To find out at which biaxial strain in its plane the effective hole mass of ZrTiSeS3O2 (single layer) equals 0.305 mₑ to within 0.006 mₑ, a series of LDA calculations was run in SIESTA. These calculations start from crystal structures which had been relaxed with PBEsol beforehand. Only the settings 0, +1, +2 and +4 % were available for the runs.

I started with a run at 0 %, which gives 0.277 mₑ.
A value below the target was obtained in the first run, which used a setting at one end of the range. The search is therefore continued on the one remaining side, with +2 %. The result is 0.333 mₑ.
A linear estimate from the last two runs puts the target near +1.0 %, so I chose the nearest available setting, +1 %, where the result is 0.304 mₑ.
As this falls within the allowed deviation from 0.305 mₑ, the search stopped here, having taken three runs in total.

The following table brings together each of these runs, listed in the order they were done.

\begin{tabular}{lr}
\hline
strain (\%) & hole mass (mₑ) \\
\hline
0 & 0.277 \\
2 & 0.333 \\
1 & 0.304 \\
\hline
\end{tabular}